### Protocol: the pressure needed for a target Grüneisen parameter of BaMoO4 (I4_1/a)

The question is at which pressure the Grüneisen parameter of BaMoO4 (I4_1/a) reaches 1.06, within 0.02. I answer it with PBEsol calculations in VASP 6.6.1. My calculations are restricted to the settings 0, 3, 6 and 12 GPa, so I cannot evaluate any value in between.

The first run, at 0 GPa, gives 1.19. Because the starting setting was already at the edge of the range and its result was too high, the search can only move in one direction. I take 6 GPa and obtain 0.95.

From a straight line through the last two results, I expect the target near 3.2 GPa. At 3 GPa, the nearest setting I can use, the result is 1.05. The result lies within the tolerance. I end the search after three runs.